The task is to find, among 11 crystals that contain aluminium, a crystal with a minimum optical phonon frequency of 56.53 cm⁻¹, to within 4.00 cm⁻¹. Each candidate is calculated separately with PBEsol+D3(BJ) in SIESTA 5.4.2.

The following table gives the bulk modulus of the candidates, taken from earlier calculations.

| candidate | bulk modulus (GPa) |
|---|---|
| Al3P2N (P3m1) | 104.4 |
| LuAl3O6 (R3) | 202.0 |
| AlGaPN (R3m) | 114.8 |
| AlIn5P6 (P3m1) | 72.6 |
| Al3As2P (Imm2) | 79.0 |
| Al2SeS (R3m) | 38.2 |
| Al5As2P3 (I-4m2) | 82.8 |
| ZnAlAsSe (R3m) | 69.8 |
| AlHgAsSe (R3m) | 66.9 |
| Al2SbAs (R3m) | 64.4 |
| Al2PN (P3m1) | 117.0 |

Earlier results for crystals that contain aluminium suggest a rule. Those with a higher bulk modulus mostly show a higher minimum optical phonon frequency, and this steers the choice.

First we calculate AlHgAsSe: the minimum optical phonon frequency is 33.05 cm⁻¹. The value is too low. Al3P2N, with a higher bulk modulus of 104.4 GPa, comes next and gives 82.78 cm⁻¹. Drawing a straight line through the last two results gives a bulk modulus of about 84.6 GPa for the target. Next, then, is Al5As2P3 (82.8 GPa), with 76.93 cm⁻¹. The value is too high. ZnAlAsSe, with a lower bulk modulus of 69.8 GPa, comes next and gives 56.37 cm⁻¹. The search ends with this crystal, which meets the target after four runs.